Using VASP with RPBE, we change the strain along [0001] under uniaxial stress for SiGe3 (P-3m1) until its density lies within 0.004 g/cm³ of 4.350 g/cm³. Only -0.8, 0, +0.8 and +1.6 % are available as settings for the runs.

A first calculation at 0 % yields 4.326 g/cm³. The value so far is too low. Since stretching a crystal usually lowers its density, the next setting is −0.8 %, which gives 4.351 g/cm³. The result is close enough to 4.350 g/cm³, and the search ends here. By interpolation, the setting for exactly 4.350 g/cm³ is about −0.768 %.